Target: an electron affinity of 3.86 eV for Si (diamond), within 0.01 eV. The setting to vary is the thickness of a hydrogen-capped film with (111) faces. All runs use PBEsol in VASP 6.6.1. The structures used here come from an earlier relaxation with PBE. The search is limited to 9.5, 12.6, 15.8 and 18.9 Å. Runs cannot be made at any other setting.

First run: at 15.8 Å, the value is 3.90 eV. The value is too high. With only one run, the right direction is unclear. The second run, at 12.6 Å, gives 3.86 eV. The result meets the target of 3.86 eV within the tolerance. The search stops after two runs.